The task was to find the share of S replaced by Te at which the maximum zone-centre vibration frequency of HfSO5 (Pnma) reached 953.90 cm⁻¹, within 8.00 cm⁻¹. This was answered with calculations using SevenNet-l3i5 in SevenNet. Runs were limited to 25, 50, 75 and 100 %, and the answer was sought among these settings only.

Starting at 50 %, the calculation returned 1051.70 cm⁻¹. Because the value was too high and one run could not tell the direction, the next run was placed at 100 %. It gave 954.54 cm⁻¹. The value fell within the tolerance around the target of 953.90 cm⁻¹, which ended the search.